My goal was a band gap of 1.362 eV for CaCd2P2 (P-3m1), within 0.010 eV, by adjusting the pressure. I did the calculations in Quantum ESPRESSO 7.5 at the r2SCAN level. The crystal structures I started from were relaxed with PBEsol. The settings available to me are 0, 1.5, 3 and 6 GPa, and nothing in between.

Starting at 0 GPa, I got a value of 1.288 eV. The value from my first run was too low, and that run had used the last setting available in that direction. That left one side only, so I tried 1.5 GPa and got 1.363 eV. Close enough to the target, so I stopped here. Interpolating between the runs, exactly 1.362 eV would be reached at about 1.48 GPa.